To find a crystal with a density of 4.817 g/cm³, within 0.400 g/cm³, candidates from a set of 12 crystals that contain carbon are calculated one by one. The calculations use r2SCAN+SOC in the unnamed plane-wave code. Each candidate's mean atomic mass was available from the start and is listed below.

| candidate | structure | mean atomic mass (u) |
|---|---|---|
| Ti4CN2 | I4/mmm | 33 |
| Nb2GaC | R3m | 67 |
| HfTi2C3 | Immm | 52 |
| Ti7NbC4 | R3m | 40 |
| Ta3C2 | P-3m1 | 113 |
| YNbC2 | R-3m | 51 |
| W3Mo2C5 | P-6m2 | 80 |
| Ge2Sn3C | P3m1 | 86 |
| HfTaWC3 | Imm2 | 97 |
| Ta2GaC | R3m | 111 |
| ZrHfC2 | R-3m | 73 |
| WSi2C3 | P3m1 | 46 |

Within crystals that contain carbon, previous results show a link between the two properties: a higher mean atomic mass mostly means a higher density. The next candidate is chosen with this in mind. Nb2GaC is calculated first, with a result of 7.709 g/cm³. To bring the result down, the search picks a crystal with a lower mean atomic mass: WSi2C3 (46 u). It gives 6.834 g/cm³. The last result is too high, so a crystal with a lower mean atomic mass is next: Ti4CN2, whose mean atomic mass is 33 u. It gives 4.994 g/cm³. It matches the target of 4.817 g/cm³, so the search ends here.